Which of the crystals of space group P4/mmm has the target Young's modulus?

The aim is to find, among 10 crystals of space group P4/mmm, one whose Young's modulus is 155.07 GPa to within 8.00 GPa. Each candidate is calculated in turn with MACE-MPA-0, using MACE.

For each candidate, the volume per atom from earlier calculations is as follows.

```
candidate,volume per atom (Å³)
Mn2ZnFeC,11.494
SrTiAl2O6,10.130
MnAl5Co2Ni2,12.050
GaAuTeSe,23.231
AlCo2Ag,13.232
La2NbCoS6,20.426
ZnFe2Co4Si,11.411
Fe9Pd2Pt,13.027
HfTaNb2C4,11.617
TiAlAg2,16.756
```

For crystals of space group P4/mmm, earlier calculations suggest that the volume per atom and the Young's modulus tend to move in opposite directions: a larger volume per atom mostly means a lower Young's modulus. That guides which candidate to try.

To start, we calculate Fe9Pd2Pt and get 114.80 GPa. Below the target. HfTaNb2C4 has a smaller volume per atom, 11.617 Å³, and gives 509.20 GPa. The result is too high, so the next volume per atom should be larger. MnAl5Co2Ni2 has 12.050 Å³. It gives 208.42 GPa. The search stops here without a match. Going by the results so far and the rule that guided the search, the crystal we are after should have a volume per atom between 12.050 Å³ and 13.027 Å³, but none of the candidates not yet tried falls in that range. The closest result came from Fe9Pd2Pt, at 114.80 GPa. This took three runs in total.